So, for AsI3 (R-3), we're looking for the pressure where the density comes out at 5.39 g/cm³, within 0.05 g/cm³. Each run is a SevenNet-0+D3(BJ) calculation in SevenNet. The runs available to us cover 0, 1, 2 and 4 GPa, and nothing in between.

The first run, at 0 GPa, gives 5.01 g/cm³.

With the value too low, and given that pressure raises the density, the next setting to try is 1 GPa. It gives 5.37 g/cm³. So we are within the tolerance of the target and can stop here.